# Selecting among crystals that contain bismuth by volume per atom

Among 12 crystals that contain bismuth, the one with a volume per atom of 13.395 Å³, within 0.700 Å³, was sought by calculating one candidate after another with SevenNet-l3i5+D3(BJ) in SevenNet.

The mean atomic mass, already known for each candidate, is listed in the following table.

```
candidate       structure  mean atomic mass (u)
TaBiO4             Cmc2_1                  75.7
NaSn2BiO6          P4/mmm                  56.5
AlGaBi2O6              R3                  61.1
HfRhBi       half-Heusler                 163.5
BiSb3Te2Se4            Pm                 114.5
Bi2Sb4Te8Se            Cm                 133.7
Bi2Sb2Se3S3            Cm                  99.5
BiSbS3                R3m                  85.4
BiSe                P-3m1                 144.0
Bi4Te4SO             P2/m                 139.4
Bi2SeS2                Pm                 112.2
Bi2Sb2Te5Se            P1                 137.8
```

Earlier results for crystals that contain bismuth show that those with a higher mean atomic mass mostly have a larger volume per atom, and this guided the choice of candidates. The search begins with Bi2Sb2Te5Se, which gives a volume per atom of 31.627 Å³. Since the result lies above the target, the next candidate has a lower mean atomic mass. It is NaSn2BiO6, at 56.5 u, and it gives 13.269 Å³. This crystal meets the target within the tolerance and ends the search.